Which of 13 films that contain germanium has an electron affinity of 6.48 eV, within 0.06 eV, is settled here by calculating the candidates one after another with PBEsol in GPAW 26.7.0. For each candidate, the mean nearest-neighbour distance is already known from earlier calculations and is given in the following table.

```
candidate         crystal structure   film  mean nearest-neighbour distance (Å)
Ge4SnTe5(010)                    Cm  4.2 Å                                2.778
GeSnSeS(110)                 Pmc2_1  5.8 Å                                2.465
HfGeO4(100)                    Cmmm  6.5 Å                                1.891
ZnGeP2(110)                   I-42d  7.7 Å                                2.301
AlGeP(11-20)                   P3m1  7.8 Å                                2.361
Ge5Te3S2(010)                    Cm  4.0 Å                                2.531
Si2GeSnC2(11-20)               P3m1  5.2 Å                                1.957
BaGe3(10-11)               P6_3/mmc  3.8 Å                                2.717
Ge3Sn2Te3S2(010)                 Cm  8.3 Å                                2.665
GeS2(110)                     I-42d  9.8 Å                                2.179
SnGeSiC(11-20)                 P3m1  3.7 Å                                1.996
CaSiGe(11-20)                   R3m  9.7 Å                                2.604
Si3Ge2C(11-20)                 P3m1  3.6 Å                                2.083
```

As earlier results for films that contain germanium show, those with a larger mean nearest-neighbour distance tend to have a smaller electron affinity, which serves as a guide in choosing candidates.

Starting with CaSiGe(11-20), the calculation gives 3.13 eV. The result is too low, so the next candidate should have a smaller mean nearest-neighbour distance: HfGeO4(100), at 1.891 Å, which gives 6.45 eV. With this result inside the tolerance, the search among crystals ends after two runs.